We search for the pressure that brings the mean nearest-neighbour distance of PbAs2O6 (P-31m) to 1.921 Å within 0.002 Å, using PET-OMat-S in UPET. Runs are available at 0, 2.5, 5, 7.5 and 10 GPa and at no other setting.

The search begins at 0 GPa, which gives 1.952 Å.

With the value too high, the study turns to the side that the physics favours, because pressure usually brings the atoms closer together. It runs 5 GPa and obtains 1.934 Å.

A straight line through the last two runs reaches the target at about 8.6 GPa. The nearest available setting, 7.5 GPa, gives 1.926 Å.

Drawing a straight line through the last two results places the target near 9.1 GPa. We take 10 GPa, the nearest setting we can use, and obtain 1.920 Å.

The setting 10 GPa gives 1.920 Å and so meets the target. We stop after four runs.